Calculations with PBE in GPAW 26.7.0 were used to locate the thickness of a film with (111) faces at which the density of states near the Fermi level of Ti (fcc) came to 1.886 states/eV per atom, within 0.010 states/eV per atom. Only the settings 4.7, 9.5, 14.2 and 19 Å were available for the calculations.

We started at 19 Å and obtained 1.828 states/eV per atom. An extreme setting was used first, and its result was too low. This left settings on one side only. Of these, 9.5 Å was calculated next, with a result of 2.013 states/eV per atom.

The target lay between the results at 9.5 Å and 19 Å, so the next run was made at 14.2 Å, between them. It gave 1.887 states/eV per atom. The result was accordingly accepted as matching the target of 1.886 states/eV per atom, and the search was stopped.